Calculations with AM05 in SIESTA 5.4.2 are made for one candidate at a time, to find which of 16 crystals that contain thallium has a volume per atom of 12.2 Å³ within 0.9 Å³. Known values of the mean atomic mass are given for all candidates in the following table.

| candidate | mean atomic mass (u) |
|---|---|
| CsTl3Pb4Br12 (Pm) | 126.68 |
| GaTlAsP (Pmm2) | 95.00 |
| RbTlSnF6 (P3m1) | 58.06 |
| SrTl (CsCl type) | 146.00 |
| Li4Tl2SeC (R-3m) | 65.94 |
| TlPbI3 (Cmcm) | 158.46 |
| YTlSe2 (R-3m) | 112.81 |
| Li2TlCuO2 (I4mm) | 52.30 |
| Tl2BiAsCl8 (Immm) | 81.36 |
| SrTl2PbI6 (C2/m) | 146.50 |
| Sr2TlAgO4 (P4/mmm) | 68.94 |
| TiTlPSe5 (C2/m) | 84.76 |
| ScTlSe2 (R-3m) | 101.82 |
| TlCd (P4/mmm) | 158.39 |
| TlBiCl4 (Cmmm) | 92.53 |
| TiTlAsSe5 (P-1) | 90.25 |

It is known from earlier results for crystals that contain thallium that the volume per atom is mostly larger when the mean atomic mass is higher. The search is directed accordingly.

ScTlSe2 is calculated first and yields 25.7 Å³. As the value is too high, RbTlSnF6 is calculated next, its mean atomic mass being lower at 58.06 u. The result is 17.9 Å³. Too high a value is obtained, so the search moves to a lower mean atomic mass. For Li2TlCuO2, with 52.30 u, the result is 12.6 Å³. The target is met by this crystal, so no further candidates are examined.